Search over share of Cd replaced by Hg for a set lattice parameter a of LaCd (CsCl type)

At what share of Cd replaced by Hg does the lattice parameter a of LaCd (CsCl type) reach 5.455 Å, within 0.002 Å? To be settled by PBEsol calculations in Quantum ESPRESSO. Calculations are limited to the settings 0, 33.3, 66.7 and 100 %.

First run at 66.7 %: 5.441 Å.

Too low so far, and one run does not show which way to move. Second run at 33.3 %: 5.455 Å.

This is close enough to 5.455 Å, so the search ends here, after two runs.